Using MACE with MACE-MPA-0, we change the biaxial strain in the (0001) plane for Al4NiHg (R-3m) until its density lies within 0.01 g/cm³ of 5.92 g/cm³. Only -3, -2, -1 and 0 % are available as settings for the runs.

We start at 0 % and obtain 5.74 g/cm³. The current result is too low. Because stretching a crystal usually lowers its density, the step goes to -1 %. It gives 5.81 g/cm³. A straight line through the last two results points to roughly -2.6 %. We take -3 %, the nearest setting available, and get 5.92 g/cm³. That meets the target 5.92 g/cm³ within the tolerance. Search complete after three runs.